I want to find which of 15 films that contain iron has a net spin moment per atom of 1.723 μB, within 0.060 μB. I calculate the net spin moment per atom one candidate at a time with PBEsol in VASP. I list the density of states near the Fermi level of each candidate here, as known from earlier calculations.

| candidate | crystal structure | film | DOS within 0.2 eV of the Fermi level (states/eV per atom) |
|---|---|---|---|
| Mn2FeCuPd2Si2(110) | – | 8 Å, Cu at the surface | 0.5 |
| AlFe2Co(110) | – | 8 Å, Al at the surface | 1.0 |
| Fe2Co3(0001) | – | 10 Å, Fe at the surface | 1.1 |
| MnFeNi2(110) | Pmmm | 8.1 Å | 1.2 |
| FeCo2Se4(001) | C2/m | 5.3 Å | 0.9 |
| FeW3(110) | Fm-3m | 8.7 Å | 1.0 |
| FeCo2(001) | I4/mmm | 10.6 Å | 1.3 |
| MgFeRh2(110) | – | 8 Å, Mg at the surface | 0.8 |
| ZnFeNi2(110) | Pmmm | 4.1 Å | 0.5 |
| Fe3NiP2(100) | Pmn2_1 | 7.0 Å | 0.9 |
| FeCoB(110) | Fmmm | 5.3 Å | 0.9 |
| Fe2CoNi(100) | Pmma | 3.5 Å | 1.4 |
| Fe3Mo(0001) | P6_3/mmc | 8.1 Å | 1.1 |
| Fe2Co(100) | Fmmm | 4.2 Å | 1.4 |
| FePt2Mo(110) | P4/mmm | 5.7 Å | 1.0 |

The choice is guided by earlier results for films that contain iron, where a higher density of states near the Fermi level has mostly come with a larger net spin moment per atom.

Starting with Fe2Co(100), I obtain a net spin moment per atom of 2.454 μB. The result is too high. Next is Fe3Mo(0001), whose density of states near the Fermi level is lower at 1.1 states/eV per atom, and it gives 0.447 μB. Drawing a straight line through the two most recent results, the target corresponds to a density of states near the Fermi level of roughly 1.3 states/eV per atom. Of the candidates left, FeCo2(001) (1.3 states/eV per atom) is nearest, and its result is 1.946 μB. That is too high, so I take a crystal with a lower density of states near the Fermi level: MnFeNi2(110), with 1.2 states/eV per atom. It gives 1.752 μB. This is the crystal I was looking for.